## Finding the strain along [0001] under uniaxial stress that gives YAlO3 (R-3c) a set maximum zone-centre phonon frequency without LO shift

Which strain along [0001] under uniaxial stress gives YAlO3 (R-3c) a maximum zone-centre phonon frequency without LO shift of 757.6 cm⁻¹, within 0.5 cm⁻¹? Each run is a PBEsol calculation in VASP. Runs are limited to 0, +0.5, +1 and +1.5 %.

At 0 % the calculation gives 763.5 cm⁻¹. With the first run at one end of the range and its value too high, there is only one direction left to search. +0.5 % comes next and yields 760.4 cm⁻¹. From a linear estimate, the target lies at about +0.95 %. Running the nearest setting, +1 %: 757.3 cm⁻¹. This meets the target within the tolerance, and no further runs are needed.